Which of these 10 selenium-doped crystals has a change in volume per atom of 3.6 %, give or take 0.2 %? One candidate at a time, PET-OMat-S calculations in UPET answer that. From earlier calculations, the distance to the site's neighbours of each candidate is already known:

```
candidate	crystal structure	defect	mean distance to neighbours (Å)
Ga2InAsP2	P3m1	Se-doped, cell of 24 atoms	2.6673
Cu2AgPS4	Pmn2_1	Se-doped, cell of 32 atoms	2.4337
BeCd3S4	P-43m	Se-doped, cell of 32 atoms	2.2993
Al4GaP5	I-4	Se-doped, cell of 30 atoms	2.5321
Na2Te	Pnma	Se-doped, cell of 24 atoms	3.1825
PdTe2	CdI2 type	Se-doped, cell of 54 atoms	2.6216
Pb2TeS	R-3m	Se-doped, cell of 28 atoms	3.1110
LiBeAs	P4/nmm	Se-doped, cell of 24 atoms	2.4093
BeO	P4_2/mnm	Se-doped, cell of 32 atoms	2.0404
Al4SbAsP2	R3m	Se-doped, cell of 32 atoms	2.5665
```

For selenium-doped crystals, earlier results suggest that a larger distance to the site's neighbours usually comes with a smaller change in volume per atom, so the choice follows that trend.

1. Starting with Se-doped PdTe2, the result is −0.5 %.
2. That is too low, so a crystal with a smaller distance to the site's neighbours comes next: Se-doped BeO, whose distance to the site's neighbours is 2.0404 Å. It gives 7.2 %.
3. A straight line through the last two results puts the target at a distance to the site's neighbours of about 2.3121 Å. Of those left, Se-doped BeCd3S4 comes nearest (2.2993 Å), and it gives 0.9 %.

So the search ends without a match. Going by the results so far and the rule that guided the search, the crystal we want should have a distance to the site's neighbours between 2.0404 Å and 2.2993 Å, but none of the untried candidates lies in that window. The closest I got was Se-doped BeCd3S4, at 0.9 %.